Exercise: which of 9 crystals that contain arsenic has a band gap of 0.19 eV, within 0.04 eV? The band gap is calculated with PBEsol+D3(BJ) in SIESTA 5.4.2, one candidate at a time. Start from mean nearest-neighbour distance, known for each candidate from earlier calculations.

\begin{tabular}{lrr}
\hline
candidate & structure & mean nearest-neighbour distance (Å) \\
\hline
AlIn4SbAs5P & Cm & 2.5429 \\
Ga3As2P & Imm2 & 2.3826 \\
Ga2AsP & P3m1 & 2.3749 \\
GaIn5Sb3AsP2 & Pm & 2.5895 \\
Ga4SbAs2P & Amm2 & 2.4237 \\
Al4GaAs3N2 & I-4m2 & 2.2098 \\
LiZnAs & half-Heusler & 2.5135 \\
Al2SbAs & R3m & 2.5071 \\
Ga4SbAsP2 & Cm & 2.3942 \\
\hline
\end{tabular}

Earlier results for crystals that contain arsenic show mean nearest-neighbour distance and band gap mostly moving in opposite directions: a larger mean nearest-neighbour distance, a smaller band gap. The next candidate is chosen accordingly. Calculating GaIn5Sb3AsP2 first yields a band gap of 0.00 eV. Since the value is too low, AlIn4SbAs5P follows, its mean nearest-neighbour distance being smaller at 2.5429 Å. It yields 0.17 eV. This is the crystal sought, found after two runs.